Calculations with PBEsol, performed with VASP, are used to establish at which biaxial strain in the (11-20) plane the strain normal to the plane of AlSb (wurtzite) comes to −0.4 % within 0.1 %. The settings open to calculation are restricted to -1, -0.5, +0.5 and +1 %.

The search is begun at −0.5 %, where 0.3 % is obtained. Because the current result is too high and a crystal that is stretched in a plane usually gets thinner across it, the search proceeds to +1 %. The value found there is −0.6 %. A linear estimate from the last two runs places the target at about +0.67 %. The run is therefore made at +0.5 %, the nearest available setting, and yields −0.3 %. With this result the target of −0.4 % is reached within the tolerance, and the search is ended.

For reference, the runs are summarised below in the sequence in which they were made.

```
strain (%)  normal strain (%)
−0.5                      0.3
1                        −0.6
0.5                      −0.3
```